Calculations with PBE in FLEUR, performed for one candidate at a time, were used to find which of 8 crystals that contain magnesium has a net spin moment per atom of 0.194 μB, within 0.020 μB.

As a starting point, the following table gives the density of states near the Fermi level of each candidate from earlier calculations.

```
candidate,structure,DOS within 0.2 eV of the Fermi level (states/eV per atom)
MgTiCu2,P4/mmm,0.66
Mg2Mn6CN,P4/mmm,0.96
CaMgV2P4,P4/mmm,0.77
MgCo3C,Pm-3m,0.63
La2MgMoO6,R-3,0.46
MgMnGe,P4/nmm,0.57
Sr2MgReO6,Fm-3m,0.38
MgZnFeNi,Pmm2,0.57
```

Guided by earlier results for crystals that contain magnesium, candidates were chosen on the basis that a higher density of states near the Fermi level mostly goes with a larger net spin moment per atom among them.

Starting with MgMnGe, we obtain a net spin moment per atom of 0.688 μB. With the value above the target, we turned to Sr2MgReO6, whose density of states near the Fermi level is lower at 0.38 states/eV per atom, giving 0.093 μB. From the last two results, a straight line meets the target at a density of states near the Fermi level of roughly 0.41 states/eV per atom. Among those left, La2MgMoO6 is nearest with 0.46 states/eV per atom, and its result is 0.200 μB. The search among crystals stopped here, with the sought crystal identified after three runs.